### Search for a specified effective hole mass in crystals of four elements

This section identifies which of 10 crystals of four elements reaches an effective hole mass of 0.36 mₑ to within 0.08 mₑ. Each candidate is calculated in turn with GLLB-SC in GPAW 26.7.0. Structural relaxation had been carried out with r2SCAN before the present calculations.

Earlier calculations provide the minimum direct gap of each candidate, listed as follows.

| candidate | structure | minimum direct gap (eV) |
|---|---|---|
| ZnPbSeS | Pmm2 | 2.17 |
| MgZnCd4S6 | P3m1 | 2.75 |
| Al2InAs2P | I-4m2 | 2.26 |
| Zn2SiSnO6 | R3 | 4.22 |
| Mg2Cd3Hg3Te8 | P222 | 1.11 |
| SnPbI2F2 | P4mm | 3.30 |
| MgSnTeSe | P3m1 | 0.82 |
| MgCd3Te2Se2 | P3m1 | 1.27 |
| NaCNO | R3m | 8.39 |
| Sr2AlSbO6 | Fm-3m | 4.89 |

For crystals of four elements, earlier results indicate that the effective hole mass is mostly larger where the minimum direct gap is larger. This trend guides the search. The calculation begins with MgSnTeSe and yields 0.18 mₑ. To raise the result, we select MgCd3Te2Se2, with a larger minimum direct gap of 1.27 eV. Its value is 0.33 mₑ. The search is thus complete after two runs, with this crystal as the result.